The aim is to find, among 12 crystals that contain tantalum, one with a transverse speed of sound of 4.221 km/s, to within 0.100 km/s. Candidates are calculated one after another with SevenNet-0, using SevenNet.

The table below collects the mean nearest-neighbour distance for every candidate, as found in earlier calculations.

\begin{tabular}{lrr}
\hline
candidate & structure & mean nearest-neighbour distance (Å) \\
\hline
ScTaO4 & Cmmm & 2.01 \\
TaNb3N4 & Imm2 & 2.18 \\
ZrTaCN & R-3m & 2.25 \\
TaNbAl2O8 & Immm & 1.95 \\
Hf6TaC7 & R-3m & 2.30 \\
TaNbW2 & P2/m & 2.80 \\
Ti2Ta2NbVC6 & Amm2 & 2.16 \\
TaSi7C8 & R3m & 1.90 \\
TaNb5C6 & P-62m & 2.24 \\
Sr2HfTaO6 & P4/mmm & 2.21 \\
CaTa2O6 & Fm-3m & 2.08 \\
TaPt4 & I4/m & 2.80 \\
\hline
\end{tabular}

Among crystals that contain tantalum, a larger mean nearest-neighbour distance has mostly gone with a lower transverse speed of sound in earlier results. The search uses this to pick candidates. The search begins with TaSi7C8, whose transverse speed of sound is 4.821 km/s. Too high, so a larger mean nearest-neighbour distance is wanted next. CaTa2O6, with 2.08 Å, gives 3.972 km/s. Through the last two results a straight line suggests a mean nearest-neighbour distance near 2.03 Å. ScTaO4, at 2.01 Å, is the nearest of the remaining candidates and gives 3.517 km/s. The result for ScTaO4 moved away from the target, against the rule of thumb. So mean nearest-neighbour distance alone does not settle it, and the search goes on. Since the value lies below the target, we take TaNbAl2O8, whose mean nearest-neighbour distance is smaller at 1.95 Å. Its result is 4.166 km/s. So this crystal meets the target 4.221 km/s, and no further candidates need to be checked.